Runs with SevenNet-0 in SevenNet determine at which biaxial strain in the (001) plane the volume per atom of Mn2ZnAl4Ni (Pmmm) equals 13.365 Å³, within 0.020 Å³. Only the settings -4.5, -3, -1.5 and 0 % are available for runs.

We start at 0 % and obtain 13.451 Å³.

The value so far is too high. Since stretching a crystal usually gives it more volume, the search moves to -1.5 %, which gives 13.362 Å³.

This lies within the tolerance of the target, so the search ends here.

Interpolating between the runs puts exactly 13.365 Å³ at about -1.45 %.